The biaxial strain in the (111) plane giving a mean nearest-neighbour distance of 2.2107 Å ± 0.0020 Å for NbC (rock salt) is sought. Runs are made with PBEsol in VASP. No settings other than -4.5, -3, -1.5 and 0 % can be run.

Starting at −3 %, a value of 2.1976 Å is found.

Result so far: too low. It is known that stretching a crystal usually moves its atoms apart. Accordingly, 0 % was run next and gave 2.2241 Å.

The linear estimate is about −1.5 %. Nearest setting: −1.5 %. Result: 2.2107 Å.

The result lies within the tolerance of the target, so the search was ended after three runs.